Using HSE06@PBE in GPAW, we calculate the band gap of 10 crystals that contain aluminium one at a time until one comes to 2.47 eV, within 0.20 eV. Note for reference: the atomic positions and cells were relaxed with r2SCAN before these calculations were run. The mean atomic mass is already known for every candidate and is listed below.

| candidate | structure | mean atomic mass (u) |
|---|---|---|
| Al3Ga2InAs6 | Pm | 65.40 |
| Al2GaInP4 | Pm | 45.30 |
| AlBiO3 | P6_3/mmc | 56.79 |
| Al3B5N8 | Cm | 15.44 |
| KZr2AlO6 | Amm2 | 34.45 |
| Al2CdS4 | I-4 | 42.09 |
| NaAlSi2O6 | C2/c | 20.21 |
| Al5In3As8 | P3m1 | 67.42 |
| Al5BN6 | R3 | 19.15 |
| InAlSb2 | P-4m2 | 96.33 |

The choice is guided by what earlier results show for crystals that contain aluminium, namely that a higher mean atomic mass mostly comes with a smaller band gap.

For the first candidate, NaAlSi2O6, the calculation gives 7.44 eV. To bring the value down, we pick Al5In3As8, whose mean atomic mass of 67.42 u is higher. This yields 1.28 eV. A linear estimate based on the last two results suggests a mean atomic mass of about 58.30 u. We therefore calculate AlBiO3, whose mean atomic mass of 56.79 u is the nearest remaining, and find 2.51 eV. Since the result lies within the tolerance, this is the crystal sought and no further candidates need checking.